## Searching among crystals of space group R3m that contain chlorine for a given formation energy

Which of 12 crystals of space group R3m that contain chlorine has a formation energy of −1.046 eV/atom, within 0.060 eV/atom? The formation energy is calculated with PBEsol in VASP 6.6.1, one candidate at a time. The table lists the mean nearest-neighbour distance of each candidate from earlier calculations.

| candidate | mean nearest-neighbour distance (Å) |
|---|---|
| InCuAsCl | 2.418 |
| LiInAsCl | 2.539 |
| SrSnNCl | 2.577 |
| NaYBr2Cl2 | 2.812 |
| In2Pd3PCl | 2.442 |
| RbYBr2Cl2 | 2.854 |
| Cs3RbLi2In2Cl12 | 2.738 |
| CsLaAsCl | 3.122 |
| CsYBr2Cl2 | 2.875 |
| Na2TeBr3Cl3 | 2.688 |
| Cs2CdPbBr3Cl3 | 2.906 |
| KYBr2Cl2 | 2.840 |

Earlier results for crystals of space group R3m that contain chlorine show that those with a larger mean nearest-neighbour distance mostly have lower values of formation energy. This guides the choice.

1. Calculated first, Cs2CdPbBr3Cl3 gives −1.464 eV/atom.
2. Too low. Moving to a smaller mean nearest-neighbour distance, the next candidate is Cs3RbLi2In2Cl12 (2.738 Å), which yields −1.714 eV/atom.
3. The step to Cs3RbLi2In2Cl12 went away from the target despite the rule of thumb. Since the mean nearest-neighbour distance is not all that counts, the search goes on. Since the value is too low, I move to LiInAsCl, whose mean nearest-neighbour distance is smaller at 2.539 Å. The result is −0.849 eV/atom.
4. A linear estimate from the last two results points to a mean nearest-neighbour distance of about 2.584 Å. The nearest remaining candidate is SrSnNCl, at 2.577 Å, which gives −0.971 eV/atom.
5. The value is too high, so Na2TeBr3Cl3 is tried next for its larger mean nearest-neighbour distance of 2.688 Å. It gives −1.038 eV/atom.

Being close enough to −1.046 eV/atom, this crystal ends the search.